Search for the share of Nb replaced by V that gives TaNbN2 (P321) a target Young's modulus

At which share of Nb replaced by V does TaNbN2 (P321) have a Young's modulus of 411.4 GPa? A deviation of up to 0.6 GPa is accepted. The search uses PET-OMAD-S calculations run in UPET 0.3.1. Only the settings 0, 33.3, 66.7 and 100 % are available for runs.

A first run at 66.7 % gives 420.6 GPa. This is above the target. A second point is needed to see the trend. It is taken at 100 % and gives 422.6 GPa.

Turning around, the next run is at 0 %. The result is 411.5 GPa. This lies within the tolerance. The search ends after three runs.

Every run described above appears in the next table. The order matches the order of the calculations.

| share replaced (%) | Young's modulus (GPa) |
|---|---|
| 66.7 | 420.6 |
| 100 | 422.6 |
| 0 | 411.5 |